# Crystals of three elements: search for a prescribed formation energy

Calculations with r2SCAN in VASP are carried out on 10 crystals of three elements, one at a time, to find one with a formation energy of −0.377 eV/atom, within 0.090 eV/atom.

The table below lists the previously calculated mean nearest-neighbour distance for each of the candidates.

```
candidate	structure	mean nearest-neighbour distance (Å)
MgZn3F8	Immm	1.997
BaPtO3	P6_3mc	2.179
TiNbN2	P-6m2	2.179
Si10GeSn5	P2	2.461
Cu2PbS2	I4/mmm	2.542
AlCu2Ag	Pm	2.582
Zn2SnO4	Cmmm	1.961
HfWN2	P-6	2.091
Cd2TeSe	P4/nmm	2.829
MgZnO2	P-4m2	1.967
```

Earlier results for crystals of three elements show that those with a larger mean nearest-neighbour distance mostly have a higher formation energy. This relation is used to guide the choice of candidates.

MgZnO2 is taken as the first candidate. The calculated formation energy is −2.281 eV/atom. This is too low, so a crystal with a larger mean nearest-neighbour distance is chosen next: Cu2PbS2, with a mean nearest-neighbour distance of 2.542 Å. It gives −0.347 eV/atom. This crystal meets the criterion, and no further candidates need to be examined.